**A target effective electron mass among crystals of space group R3m**

This search looks through 12 crystals of space group R3m for an effective electron mass of 0.633 mₑ, within 0.040 mₑ. I ran r2SCAN+D3(BJ)-ATM calculations in the unnamed code for one candidate after another. From earlier calculations I already have the band gap for every candidate, as shown in the following table.

| candidate | band gap (eV) |
|---|---|
| YSc2In2N5 | 1.59 |
| Al2GaIn2N5 | 1.10 |
| Mg3ZnSiSnO8 | 3.05 |
| AlInCdO4 | 1.58 |
| ZnAlPS | 2.54 |
| Al2GaIn2As5 | 0.68 |
| KNaNb2O6 | 2.73 |
| K4CdAsP | 1.11 |
| KBrO3 | 4.12 |
| ZrHf2TiO8 | 2.34 |
| Zn5Se2S3 | 2.13 |
| KClO3 | 5.47 |

Earlier results for crystals of space group R3m link the two properties: a larger band gap mostly means a larger effective electron mass. I pick the candidate accordingly.

1. My first calculation was for Al2GaIn2As5. It gave 0.070 mₑ.
2. The result is below the target. Next came YSc2In2N5, with a larger band gap of 1.59 eV, which gave 0.582 mₑ.
3. Since the value falls short of the target, I took Zn5Se2S3, whose band gap is larger at 2.13 eV. The result was 0.174 mₑ.
4. Contrary to the rule of thumb, Zn5Se2S3 lies further from the target. The band gap is evidently not all that counts, and I went on with further candidates. To bring the value up, I picked Mg3ZnSiSnO8, with a larger band gap (3.05 eV), and got 0.333 mₑ.
5. To bring the value up, I picked KBrO3, with a larger band gap (4.12 eV), and got 0.650 mₑ.

With this result inside the tolerance, I have found the crystal, after five runs.